This entry records a search among 13 crystals that contain selenium for a minimum direct gap of 0.67 eV, within 0.08 eV. I run LDA (VWN) in FLEUR MaX-R8.1 for one candidate at a time. The geometries come from an earlier relaxation with PBEsol.

For each candidate the table gives the known mean atomic mass.

```
candidate	mean atomic mass (u)
ZnSe (zinc blende)	72.2
RbLiSe (P4/nmm)	57.1
NaInSe2 (R-3m)	73.9
Mg3HgSe2S2 (Cmm2)	61.9
ZrSeO (P4/nmm)	62.1
BeSe (wurtzite)	44.0
Pb7Se3S4 (R-3m)	129.7
LiTaSe2 (P6_3/mmc)	86.5
SrLi4Se2I2 (P4/mmm)	58.6
Ca5Se4O (I4/mmm)	53.2
Zn2TeSe (P-4m2)	84.3
Cd3SeS2 (Cm)	80.1
Zn2TeSe (R3m)	84.3
```

Among crystals that contain selenium, a higher mean atomic mass has mostly gone with a smaller minimum direct gap in earlier results, so I let that guide which candidate to try.

1. Starting with Zn2TeSe (R3m), I obtain a minimum direct gap of 0.39 eV.
2. The value falls short, so the next candidate is Cd3SeS2, with the lower mean atomic mass of 80.1 u. I get 0.66 eV.

That matches the target of 0.67 eV, so the search ends here after two runs.